### The bulk modulus of crystals that contain silicon and the closest match to a target

Among 9 crystals that contain silicon, which one reaches a bulk modulus of 204 GPa within 2 GPa? SevenNet-0 calculations in SevenNet test one candidate at a time.

Earlier calculations give the volume per atom of each candidate:

```
candidate    structure  volume per atom (Å³)
LuYSi2O7            C2                 13.05
VSiC2             P3m1                 10.69
Ti2Si3C5          P3m1                 11.44
HfSiC2          P6_3mc                 12.81
TiNbSi2Ge2          C2                 15.49
Ti2CoPtSi2      P2_1/m                 14.00
Ge2SiN4             Cc                 10.92
W2MoSi5Ge           Cm                 13.97
Ni4Pt3IrSi8         Pm                 13.84
```

For crystals that contain silicon, earlier results link a larger volume per atom to a lower bulk modulus in most cases. The choice of the next candidate follows this trend. The first candidate is LuYSi2O7, with a bulk modulus of 142 GPa. The value is too low. With a smaller volume per atom of 10.92 Å³, Ge2SiN4 is next and gives 204 GPa. This is the crystal that was looked for, and the search stops here.